**Selection from crystals of four elements on the basis of volume per atom**

For a set of 8 crystals of four elements, a candidate with a volume per atom of 28.68 Å³, within 0.50 Å³, was sought. The calculations were performed with SevenNet and SevenNet-l3i5, one candidate at a time.

Values of the mean atomic mass, available for all candidates beforehand, are collected below.

```
candidate     structure  mean atomic mass (u)
SiGe4SnPb2         Amm2                   106
HfPbO2F2            R3m                    76
KAlSiO4            P6_3                    23
TiMo3CN3           P3m1                    49
SrSc2HfGe2         I4mm                    84
In3Ni2Au2Sn3       P3m1                   121
Mg2Zn3CdO6           Cm                    38
Li2ZrTeO6            R3                    33
```

Earlier results for crystals of four elements show that those with a higher mean atomic mass mostly have a larger volume per atom. This trend was used to guide the choice of candidates.

The first candidate was KAlSiO4, for which a volume per atom of 14.99 Å³ was obtained.

As the value was too low, SiGe4SnPb2 was taken next because of its higher mean atomic mass of 106 u. A value of 29.01 Å³ was obtained.

This crystal is therefore the one that was sought, and the search was ended.